Identification of a crystal with a given Debye temperature among crystals that contain molybdenum

It was to be determined which of 12 crystals that contain molybdenum has a Debye temperature of 643.14 K within 20.00 K. Candidates were calculated one after the other using MACE 0.3.16 at the MACE-MPA-0 level. Values of mean nearest-neighbour distance from earlier calculations are collected below for all candidates.

```
candidate            mean nearest-neighbour distance (Å)
MoPb2 (P6_422)                                     2.988
W2MoSi6 (C222)                                     2.546
Rh3Mo (Cu3Au type)                                 2.731
ReW6Mo (P-4m2)                                     2.591
CrMoP2 (P-3m1)                                     2.368
V3Al2MoN2 (P3m1)                                   2.185
Zr2Ti2MoC5 (R3m)                                   2.226
MoSb (CsCl type)                                   2.865
TiCo3Pt3Mo (P-4m2)                                 2.645
NbCrMo2N4 (P-3m1)                                  2.146
NbIr2MoSi2 (Pmn2_1)                                2.460
MnMo2Si (Heusler)                                  2.592
```

Earlier results for crystals that contain molybdenum show that those with a larger mean nearest-neighbour distance mostly have a lower Debye temperature. This is used to guide the choice of candidates.

The calculations began with MoPb2, whose Debye temperature came out as 185.26 K. The value falls short of the target. Accordingly, CrMoP2, whose mean nearest-neighbour distance is smaller at 2.368 Å, was calculated next and yielded 624.74 K. This crystal is therefore the one that was sought, and the search is ended.